The task is to pick, from 11 crystals that contain tungsten, a crystal whose density of states near the Fermi level is 0.095 states/eV per atom, within 0.020 states/eV per atom. The density of states near the Fermi level is computed with PBEsol in VASP, one candidate after another. From earlier calculations, the mean nearest-neighbour distance of each candidate is already known:

| candidate | structure | mean nearest-neighbour distance (Å) |
|---|---|---|
| Ni2W | Cmcm | 2.5132 |
| TaCo4Ir2W | Amm2 | 2.5422 |
| Ta3WC4 | R-3m | 2.2020 |
| Ta3W2Si2C3 | R3m | 2.2513 |
| WB4 | Immm | 1.8727 |
| ZrRuWN3 | P-6 | 2.1067 |
| NiPd2WSi2 | P3m1 | 2.5228 |
| ZrTa3WC5 | Cm | 2.1986 |
| V2WCN2 | Pm | 1.9510 |
| HfNi4W | C2/m | 2.5060 |
| InW3 | Fm-3m | 2.7852 |

In crystals that contain tungsten, the mean nearest-neighbour distance and density of states near the Fermi level have tended to move together in earlier results: a larger mean nearest-neighbour distance mostly means a higher density of states near the Fermi level. That guides the search. Starting with HfNi4W, the calculated density of states near the Fermi level is 0.489 states/eV per atom. This is too high. Going to a smaller mean nearest-neighbour distance leads to V2WCN2, at 1.9510 Å, which gives 0.297 states/eV per atom. Since the result is too high, I moved to a crystal with a smaller mean nearest-neighbour distance, namely WB4 (1.8727 Å), which gives 0.083 states/eV per atom. That is within tolerance, so this crystal is the answer to the search.